Target: a maximum zone-centre vibration frequency of 365.28 cm⁻¹ for TaS2 (CdI2 type), within 0.90 cm⁻¹. The setting varied is share of Ta replaced by Nb, and the maximum zone-centre vibration frequency is calculated with rVV10 using the unnamed plane-wave code. Runs are available only at 0, 25, 50, 75 and 100 %.

First, at 25 %: 359.02 cm⁻¹. Since the value is too low and the direction is not yet known, a second run was made at 0 %. It gives 358.82 cm⁻¹. The last step went the wrong way, so 50 %, on the other side, is next. It gives 365.22 cm⁻¹. Since this is within tolerance, the search ends after three runs.